**Strain along [010] under uniaxial stress required for a target volume per atom in Ru2SiGe (P2_1)**

Ru2SiGe (P2_1): the strain along [010] under uniaxial stress is sought at which the volume per atom equals 13.877 Å³ within 0.007 Å³. Runs use MACE-MPA-0 in MACE 0.3.16. Runs are available only at -1.6, -0.8, 0, +0.8 and +1.6 %.

At 0 % the result is 13.948 Å³. The last result was too high. Given that stretching a crystal usually gives it more volume, -0.8 % is chosen next. It yields 13.913 Å³.

By a linear estimate the target lies at about -1.62 %. The next run is at the nearest available setting, -1.6 %: 13.876 Å³. The target is 13.877 Å³, and this result is within tolerance. The search ends after three runs.